The task is to find the share of Sr replaced by Ca that brings the band gap of SrSe (rock salt) to 3.39 eV, within 0.01 eV. Calculations with G0W0@PBE in VASP answer it. All structures have already been relaxed with PBEsol, and we use them as they are. At present the workflow accepts just the settings 0, 25, 75 and 100 %.

We start at 25 % and get 3.44 eV.

Since the value is too high and one point gives no direction, we make a second run at 100 %. It yields 3.51 eV.

The last step goes the wrong way, so we turn to 0 %, on the other side. It gives 3.39 eV.

This lies within the tolerance, and the search closes after three runs.